Calculations with PBE+D3(BJ) in GPAW 26.7.0 are run on 12 hydrogen interstitials in crystals that contain selenium, one after the other, until one has a defect formation energy of 0.62 eV within 0.06 eV. The maximum shift of a host atom of each candidate is known from earlier calculations:

| candidate | crystal structure | defect | max. shift of a host atom (Å) |
|---|---|---|---|
| Mo2Se3S | P3m1 | H interstitial, cell of 25 atoms | 0.1 |
| NbSe2 | P6_3/mmc | H interstitial, cell of 25 atoms | 0.1 |
| HfSnSe4 | P-3m1 | H interstitial, cell of 25 atoms | 0.4 |
| Ga4Te2SeS | P3m1 | H interstitial, cell of 33 atoms | 0.7 |
| InSe | P-6m2 | H interstitial, −2% biaxial strain in the (0001) plane, cell of 33 atoms | 0.5 |
| TiPtSe3S | P3m1 | H interstitial, cell of 25 atoms | 0.2 |
| VMoSe2S2 | P3m1 | H interstitial, cell of 25 atoms | 0.0 |
| W2SeS3 | P3m1 | H interstitial, cell of 25 atoms | 0.1 |
| Ga8Se7S | P3m1 | H interstitial, cell of 49 atoms | 0.5 |
| MoSeS | P-6m2 | H interstitial, cell of 25 atoms | 0.1 |
| ZrHfSe2S2 | Pm | H interstitial, cell of 25 atoms | 0.1 |
| HfTiSe4 | P-3m1 | H interstitial, cell of 25 atoms | 0.2 |

For hydrogen interstitials in crystals that contain selenium, a larger maximum shift of a host atom mostly goes with a higher defect formation energy. The choice of candidate follows this.

We start with the H interstitial in InSe, which gives 1.49 eV. Too high. Next is the H interstitial in TiPtSe3S, whose maximum shift of a host atom is smaller at 0.2 Å. The result is 0.49 eV. This is too low. A crystal with a larger maximum shift of a host atom is next: the H interstitial in HfSnSe4, with 0.4 Å. It gives 0.63 eV. This crystal matches the target. No further candidates are needed.